**A worked search: change in volume per atom across silver-doped crystals**

In this example we search 15 silver-doped crystals for one with a change in volume per atom of 1.56 %, within 0.20 %. Each candidate's change in volume per atom is calculated in turn with MACE-MPA-0 in MACE.

Earlier calculations give the distance to the site's neighbours for every candidate, as shown here.

```
candidate   crystal structure                      defect  mean distance to neighbours (Å)
TiZnGa2                P4/mmm  Ag-doped, cell of 32 atoms                           2.8125
MgScGaO4                  R3m  Ag-doped, cell of 28 atoms                           2.2243
LiMg2                   P-3m1  Ag-doped, cell of 24 atoms                           3.1135
FeNi6Pt                 Fm-3m  Ag-doped, cell of 32 atoms                           2.5764
Mg2Zn3O5                  R3m  Ag-doped, cell of 30 atoms                           2.2525
CoRu2Sn               Heusler  Ag-doped, cell of 32 atoms                           2.7277
Y2MgC2                  P-6m2  Ag-doped, cell of 35 atoms                           2.3516
PdPt3Si4                   Pm  Ag-doped, cell of 32 atoms                           2.7078
In2Au            antifluorite  Ag-doped, cell of 24 atoms                           2.8992
MgMoO4                   C2/m  Ag-doped, cell of 24 atoms                           2.3067
CaCdC2O6                  R-3  Ag-doped, cell of 40 atoms                           2.4069
MgZn5O6                  P3m1  Ag-doped, cell of 36 atoms                           2.2739
MnNi4Pd2Pt               P4mm  Ag-doped, cell of 32 atoms                           2.7002
LaAlO3                   R-3c  Ag-doped, cell of 40 atoms                           2.1389
ZnAu                CsCl type  Ag-doped, cell of 32 atoms                           2.8595
```

A helpful pattern from earlier results on silver-doped crystals is that a larger distance to the site's neighbours usually comes with a smaller change in volume per atom. We follow it when choosing.

Our first calculation is for Ag-doped Y2MgC2, and it gives -0.12 %. The result is below the target, so the next candidate should have a smaller distance to the site's neighbours. We choose Ag-doped LaAlO3, with 2.1389 Å, and get 3.70 %. Using a linear estimate from the last two results, the target should lie at a distance to the site's neighbours of about 2.2581 Å. The nearest candidate left is Ag-doped Mg2Zn3O5, at 2.2525 Å, which gives 1.99 %. A straight line through the last two results puts the target at a distance to the site's neighbours of about 2.2811 Å. Of the crystals left, Ag-doped MgZn5O6 comes nearest, with 2.2739 Å, and it gives 1.54 %. That is close enough to the target of 1.56 %, so the search ends with this crystal.